Using PET-MAD-S 1.6 in UPET 0.3.1, I searched for the biaxial strain in the (001) plane at which Ta2AsP (Imm2) has a density of 11.95 g/cm³, within 0.02 g/cm³. The answer has to come from runs at -2.25, -1.5, -0.75 and 0 %, as I cannot run at any other setting.

A first calculation at 0 % gives 11.76 g/cm³. So far the value is too low. Since stretching a crystal usually lowers its density, I moved to -1.5 %, which gives 11.96 g/cm³.

The result meets the target of 11.95 g/cm³ within the tolerance, so the search ends after two runs. Interpolated between the runs, the value of exactly 11.95 g/cm³ lies at about -1.425 %.